Here's a search for the strain along [010] under uniaxial stress at which Ti3MoSi4 (Pm) has a mean nearest-neighbour distance of 2.4590 Å (tolerance 0.0007 Å). All runs are PET-MAD-S 1.6, done in UPET. The calculations can only be done at 0, +1, +2 and +3 %. Any answer has to come from that set.

Starting at 0 %, the result is 2.4549 Å. The current value is too low, and stretching a crystal usually moves its atoms apart. That makes +2 % the sensible next step. It gave 2.4644 Å. Drawing a straight line through the last two results puts the target at roughly +0.9 %. The closest available setting, +1 %, gives 2.4594 Å. That sits within the tolerance of the target, so no further runs are needed. Total: three runs.